# Picking a crystal by its elastic constant C11: a look at crystals of space group R3m

Which of 11 crystals of space group R3m has an elastic constant C11 of 144.0 GPa, within 3.0 GPa? To find out, we calculate the elastic constant C11 with PET-MAD-S 1.6 in UPET, one candidate at a time.

From previous calculations, the candidates have these values of mean nearest-neighbour distance:

| candidate | mean nearest-neighbour distance (Å) |
|---|---|
| MgSiAsP | 2.3433 |
| AlIn4As5 | 2.5807 |
| AgInTe2 | 2.7712 |
| AlIn4Sb5 | 2.7787 |
| AlIn4P5 | 2.4946 |
| Mg3Pb5SeS7 | 2.8384 |
| Ga5Sb4As | 2.5929 |
| InBSbP | 2.1881 |
| Al3GaInSb5 | 2.6834 |
| Zn2Pb2As3P | 2.5238 |
| HfNbC | 2.2147 |

The choice is guided by a pattern seen earlier in crystals of space group R3m. Those whose mean nearest-neighbour distance is larger mostly have a lower elastic constant C11.

1. AlIn4Sb5 goes first, and its elastic constant C11 comes out at 79.0 GPa.
2. The result is below the target, so we turn to a crystal with a smaller mean nearest-neighbour distance, namely AlIn4As5 (2.5807 Å), which gives 99.4 GPa.
3. That is too low, so the next pick has a smaller mean nearest-neighbour distance: AlIn4P5, at 2.4946 Å. It gives 117.6 GPa.
4. A linear estimate from the last two results points to a mean nearest-neighbour distance near 2.3697 Å. Of those still untested, MgSiAsP is closest at 2.3433 Å, and it comes out at 83.0 GPa.
5. The result for MgSiAsP moved away from the target, against the rule of thumb, so the mean nearest-neighbour distance is not all that counts. The search goes on. Since the value falls short, we look for a smaller mean nearest-neighbour distance and choose InBSbP, with 2.1881 Å. Its result is 142.2 GPa.

After five runs, InBSbP hits the target with 142.2 GPa.